# Finding the pressure that gives KBr (rock salt) a chosen volume per atom

The goal is the pressure at which KBr (rock salt) has a volume per atom of 30.75 Å³, to within 0.30 Å³. Each run uses r2SCAN in VASP. The choice of setting is limited to 0, 1, 2 and 4 GPa.

Start at 0 GPa. This gives 36.07 Å³. The result is too high, and pressure lowers the volume per atom. So 2 GPa is the next setting. It yields 32.72 Å³. A straight line through the last two runs reaches the target near 3.2 GPa. The nearest available setting is 4 GPa, which gives 30.58 Å³. This meets the target, 30.75 Å³, within the tolerance. The search took three runs.